Band gap among crystals that contain aluminium

The candidates are 11 crystals that contain aluminium. The goal is a band gap of 1.05 eV, within 0.10 eV. We calculate the band gap of one candidate after another, with r2SCAN in GPAW 26.7.0. Each candidate's mean atomic mass is known in advance. It is given below.

| candidate | mean atomic mass (u) |
|---|---|
| ScAlN2 (P-4m2) | 25 |
| Cs2AlAuI6 (P4/mmm) | 125 |
| Al5BN6 (P3m1) | 19 |
| AlNi (Cmcm) | 43 |
| Mo2AlN (P6_3/mmc) | 58 |
| AlIn2B2Sb5 (C222_1) | 89 |
| Al3SbAs2 (C222) | 59 |
| AlIn3As2P2 (Fmm2) | 73 |
| Al2InAsP2 (Imm2) | 51 |
| AlIn5SbAs5 (Pm) | 91 |
| Al3GaIn2SbAs5 (Cm) | 73 |

Earlier results for crystals that contain aluminium show that a higher mean atomic mass mostly goes with a smaller band gap. We use this to choose.

Al2InAsP2 is calculated first. Its band gap is 1.57 eV.

Above the target. The next candidate, Al3SbAs2, has a higher mean atomic mass of 59 u. It gives 1.28 eV.

The result is above the target. We pick a crystal with a higher mean atomic mass. This is AlIn3As2P2, at 73 u. It gives 1.09 eV.

The result meets 1.05 eV. This is the crystal we sought, found after three runs.